**The orbital moment of the most magnetic element across crystals of four elements and the search for a match**

We searched 12 crystals of four elements for an orbital moment of the most magnetic element of 0.056 μB (within 0.002 μB). The orbital moment of the most magnetic element of each candidate was computed in turn with LDA in the unnamed code.

The maximum atomic spin moment of each candidate is known from earlier calculations and is listed below.

```
candidate   structure  max. spin moment of an atom (μB)
MnInNiRh         Pmmm                               3.6
ZnFe2Co4Si     P4/mmm                               2.7
MnZnNiRh         Pmmm                               3.3
MnAlNiRh         Pmmm                               3.4
ZnFe2Co4Si     P4/nmm                               2.6
FeCu3Se2S2      P-42m                               2.5
FeCu3Se2S2       Cmm2                               2.4
MnAlNiAu         Pmmm                               2.9
MnAlNiIr         Pmmm                               3.3
CaCoNiSn2       I-4m2                               0.5
MnGaNiRh         Pmmm                               3.4
MnCoRhGe        F-43m                               3.3
```

We are guided by earlier results for crystals of four elements, in which a larger maximum atomic spin moment mostly came with a lower orbital moment of the most magnetic element.

Calculating MnCoRhGe first, we find an orbital moment of the most magnetic element of 0.018 μB.

The value lies below the target, so we move to CaCoNiSn2, whose smaller maximum atomic spin moment of 0.5 μB should help. It gives 0.061 μB.

The value lies above the target, so we move to FeCu3Se2S2 (Cmm2), whose larger maximum atomic spin moment of 2.4 μB should help. It gives 0.056 μB.

This is within the tolerance of the target value, so this crystal is the one we were looking for, found after three runs.